**A search among crystals of space group I4/mmm for a chosen formation energy**

The task here is to find, among 10 crystals of space group I4/mmm, a crystal whose formation energy is −1.4740 eV/atom within 0.0800 eV/atom. Each candidate is calculated in turn with PBE in VASP.

Earlier calculations provide the mean nearest-neighbour distance of every candidate. These values are collected in the following table.

| candidate | mean nearest-neighbour distance (Å) |
|---|---|
| CoNi2Cu2 | 2.48 |
| Sr3Mo2O7 | 2.15 |
| Ba2PbO4 | 2.31 |
| CaPd2As2 | 2.68 |
| TaNb2C3 | 2.23 |
| Si2Sn | 2.68 |
| SrN2 | 1.68 |
| HfTi2CN2 | 2.13 |
| NbPd3 | 2.78 |
| Mn2Fe2Ni3Pt9 | 2.67 |

To guide the choice, we rely on earlier results for crystals of space group I4/mmm: in these, a larger mean nearest-neighbour distance is mostly found together with a higher formation energy.

For Si2Sn, the first candidate, the calculation yields 0.3952 eV/atom.

We are above the target, so a crystal with a smaller mean nearest-neighbour distance comes next. For HfTi2CN2, with 2.13 Å, the value is −1.4368 eV/atom.

Since the result falls within the tolerance, the search ends with this crystal.